The question is at which strain along [001] under uniaxial stress the mean nearest-neighbour distance of NaTaO3 (cubic perovskite) comes to 2.156 Å, within 0.001 Å. It is settled by PBE calculations run in GPAW. Possible settings: -3, -1.5, 0, +1.5 and +3 % only.

At −3 % the result is 2.128 Å.
Stretching a crystal usually moves its atoms apart. With the current value too low, that points to −1.5 %, which gives 2.142 Å.
A linear estimate from the last two runs points to about 0.0 %. The closest available setting, 0 %, gives 2.156 Å.
This is within the tolerance, so the search ends.